This search concerns Ba2GeO4 (I4/mmm): which strain along [001] under uniaxial stress gives a density of 6.535 g/cm³, within 0.005 g/cm³? Each run is an r2SCAN calculation in the unnamed code. The settings available for the runs are -1, 0, +1 and +2 %, and no others.

The first run, at 0 %, gives 6.568 g/cm³.
Because stretching a crystal usually lowers its density and the current value is too high, the next setting to try is +1 %. This yields 6.536 g/cm³.
The value lies within the tolerance of the target, so no further runs are needed.